## Search among films that contain gallium for a crystal with the wanted ionisation energy

This search goes through 13 films that contain gallium one at a time, calculating the ionisation energy with PBEsol in VASP, until one reaches 6.19 eV within 0.07 eV.

Values of band gap already calculated for the candidates:

| candidate | crystal structure | film | band gap (eV) |
|---|---|---|---|
| LaGaO3(100) | Pnma | 5.5 Å | 2.82 |
| AlGaPN(010) | Cm | 3.5 Å | 2.65 |
| Ga2InSbP2(100) | I-4m2 | 8.2 Å | 0.62 |
| AlGaBi2(11-20) | P3m1 | 11.2 Å | 0.41 |
| GaN(110) | zinc blende | 9.6 Å | 1.60 |
| Ga5SbP4(100) | I-4m2 | 7.9 Å | 0.47 |
| AlGaInN3(001) | P2_1 | 4.9 Å | 1.31 |
| ScGaN2(11-20) | R-3m | 6.2 Å | 1.08 |
| La2AlGaO6(100) | I4/m | 10.8 Å | 3.30 |
| Al2Ga2GeO8(001) | C2/m | 22.9 Å | 1.48 |
| GaInAs2(11-20) | P3m1 | 8.3 Å | 1.23 |
| Ga3AsP2(110) | Cmc2_1 | 7.6 Å | 1.59 |
| GaCuO2(11-20) | P6_3/mmc | 4.5 Å | 0.67 |

Among films that contain gallium, a larger band gap has mostly gone with a higher ionisation energy in earlier results. The search uses this as a guide.

1. We begin with GaInAs2(11-20). Its ionisation energy is calculated as 5.14 eV.
2. As the result is below the target, the next candidate should have a larger band gap. AlGaPN(010), at 2.65 eV, comes out at 5.81 eV.
3. Too low. Moving to a larger band gap, we try La2AlGaO6(100) (3.30 eV), which gives 6.22 eV.

This crystal meets the target of 6.19 eV, so no further candidates need checking.